## Tuning the volume per atom of ZrHfSe2S2 (P3m1) by biaxial strain in the (0001) plane

This search aimed to find the biaxial strain in the (0001) plane that brings the volume per atom of ZrHfSe2S2 (P3m1) to 24.710 Å³, within 0.060 Å³. All runs used PET-MAD-S 1.6+D3(BJ) in UPET. Only the settings -1.2, 0, +1.2 and +2.4 % were available for the runs.

The search began at 0 %. The result was 23.823 Å³. Because stretching a crystal usually gives it more volume and the last result was too low, the next setting followed directly: +1.2 %. Its run gave 24.247 Å³.

The last two runs, joined by a straight line, pointed to about +2.5 %. The next run was at +2.4 %, the nearest available setting, and gave 24.688 Å³. It lay within the tolerance, and the search stopped there.

The runs described above are collected in the following table, in the order they were made.

```
strain (%)  volume per atom (Å³)
0                         23.823
1.2                       24.247
2.4                       24.688
```